# Finding the biaxial strain in the (100) plane at which K4I2O (I4/mmm) reached the volume per atom we wanted

We wanted to find the biaxial strain in the (100) plane at which K4I2O (I4/mmm) had a volume per atom of 35.72 Å³, give or take 0.10 Å³. For that we ran PBE in SIESTA. Only the settings -2, -1, 0, +1 and +2 % are admissible for the calculations.

We started at 0 % and got 36.01 Å³.

Since stretching a crystal usually gives it more volume, and our value was too high, we went to -1 % next. It came out at 35.49 Å³.

We ran out of settings without a match. The neighbouring settings -1 % and 0 % bracketed 35.72 Å³, yet both results missed the tolerance. Of the two, -1 % came closest, at 35.49 Å³. Drawing a straight line between them put the target at roughly -0.6 %.